## Selection among crystals that contain thallium by band gap

The aim is to find, among 9 crystals that contain thallium, a crystal whose band gap equals 2.3 eV to within 0.1 eV. Candidates are evaluated successively by PBEsol calculations with the unnamed code. Earlier calculations provide the formation energy for every candidate, as summarised in the following table.

```
candidate     structure  formation energy (eV/atom)
Ga2TlCuTe4        I-42m                       −0.09
CsTl3Sn2Cl12      P-4m2                       −1.20
CsKTl2O2            P-1                       −0.97
Ba2NaTlI6        P4/mmm                       −1.36
TaTlO3             Pbcm                       −2.08
MnTlCuN2          P-4m2                        0.30
GaTlSe2          I4/mcm                       −0.53
NaTlPb2I6        P4/mmm                       −0.73
TlCu2BSe4           I-4                       −0.13
```

The choice of the next candidate is informed by earlier results for crystals that contain thallium, in which the band gap tends to be smaller where the formation energy is higher.

The first candidate is Ga2TlCuTe4, with a calculated band gap of 0.0 eV. The result being too low, the search proceeds to Ba2NaTlI6, whose formation energy of −1.36 eV/atom is lower. It returns 2.4 eV. This crystal is therefore the one sought, and the search ends after two runs.